# AlGaIn4Te3Se3 (single layer): the biaxial strain in its plane required for a given band gap

The question was at which biaxial strain in its plane the band gap of AlGaIn4Te3Se3 (single layer) reaches 1.49 eV, within 0.03 eV. It was answered by calculations with PBEsol in GPAW 26.7.0. Calculations are restricted to the settings -1.5, -0.75, 0, +0.75 and +1.5 %, and no others can be run.

At +0.75 %, the first run gave 1.55 eV.
Too high a value was obtained, and one run does not show which way to go. A second run at 0 % gave 1.69 eV.
The step took the value further from the target, so +1.5 %, on the opposite side, was tried next. It gave 1.41 eV.
Neither +0.75 % nor +1.5 % gives a result within the tolerance, although the target of 1.49 eV lies between their results and no available setting lies between them. The closest value, 1.55 eV, was obtained with +0.75 %. The target would be reached at about +1.07 % on a straight line between the two.

Below, each of the runs is listed in the order in which it was done.

```
strain (%)  band gap (eV)
0.75                 1.55
0                    1.69
1.5                  1.41
```